The aim of this search is to find the biaxial strain in the (001) plane at which the density of TaNO (C2/m) reaches 8.655 g/cm³, within 0.020 g/cm³. The question is answered with PBEsol calculations in Quantum ESPRESSO. Runs can be carried out only at 0, +1, +2 and +3 %, so the answer has to be found among these settings.

At 0 %, the first run gives a value of 8.773 g/cm³. So far the value is too high. Since stretching a crystal usually lowers its density, the next setting should lie on the side that corrects this, and +2 % was chosen. It gave 8.522 g/cm³. Drawing a straight line through the last two runs places the target near +0.9 %. The closest setting that can be used is +1 %, and there the result is 8.648 g/cm³. This is close enough to the target to end the search, which took three runs in total.

The table below lists all of the runs described above, in the order in which they were carried out.

| strain (%) | density (g/cm³) |
|---|---|
| 0 | 8.773 |
| 2 | 8.522 |
| 1 | 8.648 |